At what biaxial strain in the (0001) plane does the mean nearest-neighbour distance of ScRuGe (P-62m) come to 2.590 Å, within 0.001 Å? Calculations with r2SCAN in VASP will settle this. It is worth stating the constraint explicitly: the only settings available for runs are -3.6, -2.4, -1.2 and 0 %.

The first calculation is done at 0 %. It gives 2.599 Å. The value so far is too high. Since stretching a crystal usually moves its atoms apart, the next setting should lie on the side this indicates, and so we take -1.2 %, which gives 2.589 Å. With this the target of 2.590 Å is reached within the tolerance, and the search ends after two runs. For exactly 2.590 Å, interpolation between the runs gives a setting of about -1.08 %.